Matching a target minimum direct gap within a set of crystals of space group I4_1/amd

Among 12 crystals of space group I4_1/amd, one with a minimum direct gap of 0.9 eV, within 0.1 eV, is to be found. Candidates are calculated one at a time with r2SCAN in GPAW.

Earlier calculations give the following values of volume per atom for the candidates.

```
candidate,volume per atom (Å³)
HfSiO4,10.839
MgZnO2,9.532
YVO4,13.273
HfTiO4,12.157
LuVS4,23.134
BaAu2O2,19.363
MgHfN2,11.176
SiGe2,21.903
YVS4,24.105
ZrS2,24.003
CaHfN2,12.927
SrCu2O2,14.635
```

The choice was guided by earlier results for crystals of space group I4_1/amd: where the volume per atom is larger, the minimum direct gap is mostly smaller.

1. The first candidate is BaAu2O2, with a minimum direct gap of 2.0 eV.
2. Since the last value exceeds the target, a candidate with a larger volume per atom is chosen. LuVS4 (23.134 Å³) gives 0.9 eV.

This crystal matches the target, so the search is stopped. Total: two runs.